Which of 12 films with (110) faces that contain silver reaches a work function of 3.63 eV, within 0.04 eV? To answer this, I computed the work function of one candidate at a time with PBE in GPAW 26.7.0.

The following table gives the previously calculated mean nearest-neighbour distance for each candidate.

```
candidate      crystal structure                     film  mean nearest-neighbour distance (Å)
Zn2CuAg(110)                   –   8 Å, Ag at the surface                               2.6045
TiAlAgRu(110)              F-43m                    6.6 Å                               2.6296
Li2HfAg3(110)                  –  13 Å, Hf at the surface                               2.7530
LiInAg2(110)             Heusler                    9.4 Å                               2.8101
CoCu2Ag(110)              P4/mmm                    7.6 Å                               2.5004
YInAg(110)                  I4mm                    9.9 Å                               2.9978
ScAg(110)              CsCl type                   14.6 Å                               2.9092
Nb3Ag2(110)                    –  12 Å, Ag at the surface                               2.8370
LiMgAgGe(110)                  –   9 Å, Mg at the surface                               2.7265
Fe2CoAg(110)                Pmmm                    8.6 Å                               2.4746
Li2ZrAg3(110)                  –  13 Å, Zr at the surface                               2.7406
LiAg(110)                      –  13 Å, Li at the surface                               2.7283
```

Earlier results for films with (110) faces that contain silver show that those with a larger mean nearest-neighbour distance mostly have a smaller work function. I used this trend to guide the choice of candidates.

1. I started the search with TiAlAgRu(110), whose work function came out as 4.37 eV.
2. Since the result is above the target, the next candidate was ScAg(110), with a larger mean nearest-neighbour distance of 2.9092 Å. This gave 3.63 eV.

This crystal is therefore the one I was looking for.